The task is to find, among 13 crystals of three elements, a crystal with a minimum direct gap of 6.9 eV, give or take 0.2 eV. We compute the candidates one by one with evGW0@r2SCAN in VASP. Before the calculations, the structures were relaxed with r2SCAN. For all candidates, the mean atomic mass is known in advance:

```
candidate	mean atomic mass (u)
IrSbSe (P2_13)	131
PbTiO3 (cubic perovskite)	61
MgZn3Te4 (P3m1)	91
CdCN2 (R-3m)	38
ZrPbN2 (R-3m)	82
Li2ZrF6 (P-31m)	24
ScAl3C3 (P6_3/mmc)	23
TeSeO6 (R-3)	38
ZnCN2 (R-3m)	26
LiScO2 (I4_1/amd)	21
LiTaO3 (R3c)	47
TaIrSi (half-Heusler)	134
KIrS2 (P-3m1)	74
```

Among crystals of three elements, mean atomic mass and minimum direct gap mostly move in opposite directions: a higher mean atomic mass tends to mean a smaller minimum direct gap. This guides our choice.

We start with ScAl3C3, which gives 2.5 eV. The value is below the target. We move to a lower mean atomic mass and try LiScO2 (21 u), which gives 6.9 eV. That matches 6.9 eV. The search ends after two runs.